**Choosing a crystal with a set longitudinal speed of sound from a group of crystals of space group R3**

The question was which of 10 crystals of space group R3 would reach a longitudinal speed of sound of 6.005 km/s, to within 0.080 km/s. To answer it, the longitudinal speed of sound was calculated for one candidate after another with SevenNet-l3i5, using SevenNet.

The following table lists the candidates with their mean atomic mass, which did not need to be calculated.

```
candidate,mean atomic mass (u)
ScAlO3,24
NaLiBi2O6,54
AlFeBi2O6,60
Cd2BiSbO6,65
Si3Pb3N8,58
LuGaIn2O6,57
TaNbAg2O6,59
ScHfTiCuO6,43
MgHgGeSnO6,51
Fe4Co3,57
```

Among crystals of space group R3, a higher mean atomic mass had mostly come with a lower longitudinal speed of sound in earlier results, so this trend was followed when picking candidates.

1. The search began with MgHgGeSnO6. Its longitudinal speed of sound came out as 5.229 km/s.
2. This was too low, so a crystal with a lower mean atomic mass was chosen next: ScHfTiCuO6, whose mean atomic mass was 43 u. It gave 5.828 km/s.
3. Because the result was too low, the search turned to a lower mean atomic mass. ScAlO3, with a mean atomic mass of 24 u, gave 8.637 km/s.

After three runs, the search ended without a match. Based on the results so far and the rule that guided the search, the wanted crystal should have had a mean atomic mass between 24 u and 43 u, but none of the untried candidates fell in that range. The closest result was that of ScHfTiCuO6, at 5.828 km/s.